Problem: at which biaxial strain in the (001) plane does the volume per atom of Si2Ge3Sn (I-4m2) reach 24.9 Å³, within 0.1 Å³? Calculations with GFN1-xTB in tblite answer this. At settings other than -3, -1.5, 0, +1.5 and +3 %, no runs are possible.

Run one is made at 0 % and gives 24.5 Å³.

Known from physics: stretching a crystal usually gives it more volume. With the current value too low, the search moves to +1.5 % and obtains 24.8 Å³. This is within the tolerance, so the search ends here.